We want to find, among 11 crystals that contain barium, a crystal whose volume per atom is 33.4 Å³, allowing 0.7 Å³. The volume per atom is calculated for one candidate after another with PBE in the unnamed plane-wave code. We already know the mean atomic mass of all candidates, as follows.

| candidate | mean atomic mass (u) |
|---|---|
| BaTiO3 (P4mm) | 46.64 |
| Ba2Sr2RuMoO8 (Amm2) | 55.35 |
| Ba3SbN (P6_3/mmc) | 109.55 |
| Ba3Ca3AlBiO2 (P-4m2) | 80.02 |
| BaEu3O4 (Pm-3m) | 82.15 |
| BaSnS3 (P6_3/mmc) | 70.44 |
| Ba3Sr3GaBiO2 (P-4m2) | 98.56 |
| Ba4Zr5PbO15 (Cmmm) | 58.10 |
| BaCuRuAs2 (I-4m2) | 90.36 |
| BaRuO3 (cubic perovskite) | 57.28 |
| BaPbO3 (cubic perovskite) | 78.51 |

Among crystals that contain barium, a higher mean atomic mass has mostly gone with a larger volume per atom in earlier results. We use this to decide which candidate to try.

First we calculate Ba4Zr5PbO15 and obtain 15.0 Å³. The result falls short of the target. Next comes Ba3SbN, with a higher mean atomic mass of 109.55 u, and it gives 33.7 Å³. This is the crystal we were looking for, and the search ends here.